Runs with PBEsol in the unnamed plane-wave code are used to find the share of Se replaced by S at which the mean nearest-neighbour distance of CdSe (wurtzite) equals 2.5195 Å within 0.0040 Å. Calculations are available only at the following settings: 0, 16.7, 50, 83.3 and 100 %.

We start at 83.3 % and obtain 2.5298 Å. This is too high, and one run does not show which way to go. A second run at 16.7 % gives 2.5869 Å.

A straight line through the last two runs reaches the target at about 95 %. The nearest available setting is 100 %, which gives 2.5210 Å. With this value inside the tolerance, no further runs are needed.